CsSnIBrCl (P4/mmm): which strain along [100] under uniaxial stress gives a uniaxial stress of −0.64 GPa, to within 0.10 GPa? Calculations with PET-OMAD-S in UPET should answer this. We are restricted to -2.4, -1.2, +1.2 and +2.4 %. Any other setting cannot be run.

First run at +1.2 %: 0.52 GPa. −1.2 % next, because the value is too high and more stretching needs more tensile stress. Result: −0.60 GPa. That meets the target of −0.64 GPa within tolerance. No further runs needed.